Finding a crystal with a set electron affinity among films that contain gallium

We search 13 films that contain gallium for an electron affinity of 4.145 eV, within 0.040 eV, running PBE in Quantum ESPRESSO for one candidate at a time.

The candidates and their band gap, as found in earlier calculations, are these:

| candidate | crystal structure | film | band gap (eV) |
|---|---|---|---|
| Ga2AsP(110) | Pmc2_1 | 3.4 Å | 1.990 |
| AlGa2As2P(100) | Imm2 | 8.0 Å | 1.161 |
| Ga2In2AsP3(11-20) | R3m | 10.2 Å | 1.001 |
| GaIn2N3(100) | Cmc2_1 | 5.2 Å | 0.224 |
| Ga2InAsP2(100) | Imm2 | 8.1 Å | 1.256 |
| Ga3AlN4(11-20) | P3m1 | 8.0 Å | 1.794 |
| Al2GaIn2As5(11-20) | R3m | 8.4 Å | 1.168 |
| Ga5Sb4As(100) | Imm2 | 4.3 Å | 1.010 |
| GaAlP2(010) | Pmc2_1 | 6.7 Å | 1.617 |
| AlGaAsN(11-20) | P3m1 | 3.6 Å | 2.170 |
| GaIn2As2N(100) | Imm2 | 7.8 Å | 0.719 |
| Al3Ga2As2P3(100) | Imm2 | 7.9 Å | 1.318 |
| GaInAsN(11-20) | R3m | 7.4 Å | 0.209 |

We choose candidates with one rule in mind: in earlier results for films that contain gallium, those with a larger band gap mostly had a smaller electron affinity.

The calculation for GaAlP2(010), our first candidate, gives an electron affinity of 3.963 eV. The result is below the target, which points to a crystal with a smaller band gap. For Al3Ga2As2P3(100), with a band gap of 1.318 eV, the value obtained is 4.123 eV. This crystal meets the target, and the search ends after two runs.